At what strain along [0001] under uniaxial stress does HfNbO4 (R-3m) reach a volume per atom of 10.694 Å³, to within 0.005 Å³? To find out, we run PBE calculations in VASP at several settings. The set of settings that can be run is fixed to 0, +1.2, +2.4 and +3.6 %.

Our first setting is 0 %, which gives 10.665 Å³. So far the value is too low, and stretching a crystal usually gives it more volume. That points to +1.2 % as the next setting, and it gives 10.692 Å³. That is close enough to 10.694 Å³, and the search ends after two runs.